To find a crystal among 14 crystals that contain magnesium whose longitudinal speed of sound equals 7.80 km/s within 0.20 km/s, we calculated the longitudinal speed of sound candidate by candidate using PBEsol in VASP.

The table below lists the mean nearest-neighbour distance of each candidate, as known from earlier calculations.

```
candidate          mean nearest-neighbour distance (Å)
MgCd3Te4 (P-43m)                                2.7961
BaMgS2 (P4/mmm)                                 2.9524
Mg3CdTe4 (P-43m)                                2.7906
MgZnCd2Te4 (Pm)                                 2.7163
Mg2AlGa3O8 (R-3m)                               1.9536
Mg5Te4Se (I-4)                                  2.6853
Mg6ZnO7 (I4/mmm)                                2.1019
Mg2SiSnO6 (R3)                                  1.8783
MgZn4S5 (I-4)                                   2.3345
CaMgAsBr (Pmm2)                                 2.6720
MgZn3F8 (Immm)                                  2.0070
Mg3Zn2CdS6 (P3m1)                               2.3894
Ca2MgO3 (P-3m1)                                 2.2788
Mg2HfSiAs4 (I-4)                                2.4534
```

Among crystals that contain magnesium, earlier results indicate that a larger mean nearest-neighbour distance is mostly accompanied by a lower longitudinal speed of sound. This relation was used to select the next candidate. We began with Mg5Te4Se, for which the calculation yields 3.84 km/s. The value falls short of the target, and we therefore selected MgZn3F8, whose mean nearest-neighbour distance of 2.0070 Å is smaller. Its calculation gives 5.99 km/s. This is below the target, so we turned to a crystal with a smaller mean nearest-neighbour distance, namely Mg2SiSnO6 (1.8783 Å), which gives 7.83 km/s. Its value matches the target of 7.80 km/s within the tolerance, so this is the crystal that was sought.